Pressure needed for a given maximum zone-centre phonon frequency without LO shift in Sb (R-3m)

Question: at which pressure does the maximum zone-centre phonon frequency without LO shift of Sb (R-3m) reach 123 cm⁻¹, within 1 cm⁻¹? Calculations with PBE+D3(BJ) in CP2K 2026.2 answer it. Only the settings 0, 1.5, 3 and 4.5 GPa are available for runs.

The first run, at 0 GPa, gives 143 cm⁻¹. The value from the first run, taken at an end of the range, is too high. This leaves the settings on one side only, and 3 GPa comes next, giving 131 cm⁻¹. A linear estimate from the last two runs gives about 5.0 GPa. The next run uses the nearest setting, 4.5 GPa, and gives 123 cm⁻¹. This lies within the tolerance of the target, so no further run is needed. Total: three runs.